Finding the biaxial strain in the (110) plane that gives LiCl (rock salt) a chosen minimum direct gap

We want to find the biaxial strain in the (110) plane at which the minimum direct gap of LiCl (rock salt) reaches 6.26 eV, within 0.02 eV. To answer this, we run PBEsol calculations in Quantum ESPRESSO. Keep in mind that runs are possible at 0, +0.8, +1.6 and +2.4 % and at no other settings.

The first run, at +1.6 %, gives 6.14 eV. Since the result is too low and one run does not show which way to move, a second run follows at +0.8 %. It yields 6.25 eV. The result is within the tolerance of the target value, so no further runs are needed. In total the search took two runs.